We look for the pressure at which NbAl3 (I4/mmm) has a lattice parameter a of 3.806 Å. A result within 0.002 Å of this counts as a match. All runs use r2SCAN in VASP 6.6.1. Only the following settings are open to us for calculations: 0, 1.5, 3 and 6 GPa. Any answer must come from one of these.

As a starting point we choose 0 GPa, and the calculation gives 3.831 Å.
Let us use what we know from physics. The current value is too high, and pressure usually shortens the lattice parameters. That points us toward 1.5 GPa, and the calculation gives 3.818 Å.
A straight line through the last two runs reaches the target at about 2.9 GPa. The nearest setting available is 3 GPa, and it gives 3.805 Å.
This is within the tolerance, so we stop. In total the search needed three runs.